### Exercise: tuning the mean nearest-neighbour distance of InSb (zinc blende) through the share of Sb replaced by Bi

Exercise: find the share of Sb replaced by Bi for which the mean nearest-neighbour distance of InSb (zinc blende) equals 2.863 Å to within 0.004 Å. We use MACE-MPA-0, as implemented in MACE. Runs are possible only at the settings 0, 25, 50, 75 and 100 %.

The first run is at 50 %. It gives 2.887 Å. That is too high. A single point does not show the trend. A run at 75 % gives 2.898 Å. The value moved away from the target. So the next run is at 0 %, in the opposite direction. The result is 2.863 Å. That is close enough to 2.863 Å. No further run is needed.